For Nb3Ga3N8 (P-6), which share of Ga replaced by Al gives a volume per atom of 13.781 Å³? Within 0.020 Å³ is close enough. Calculations with LDA in VASP will tell. The available settings are 0, 33.3, 66.7 and 100 %. No others can be run.

The first run is at 100 %. It gives 13.624 Å³. The first setting was the outermost one available. Its value was too low. So the remaining choices all lie on one side. We try 66.7 % next and obtain 13.770 Å³. That is close enough to 13.781 Å³. The search stops after two runs.